## Pressure as a handle on the volume per atom of Y4MgScOs2 (R-3m)

In this exercise, the pressure is varied until the volume per atom of Y4MgScOs2 (R-3m) lies within 0.1 Å³ of 21.7 Å³. The volume per atom is calculated with PET-OMat-S in UPET 0.3.1. Runs can only be set up at the following settings: 0, 1.5, 3 and 4.5 GPa.

Starting at 0 GPa, the result is 22.5 Å³. So far the result is too high, and it is known that pressure lowers the volume per atom. The search therefore continues with 1.5 GPa and obtains 22.1 Å³.

Next, a linear estimate from the last two runs gives about 3.0 GPa, so the run is made at 3 GPa. It gives 21.7 Å³. That is close enough to 21.7 Å³ to lie within the tolerance, so the search stops after three runs.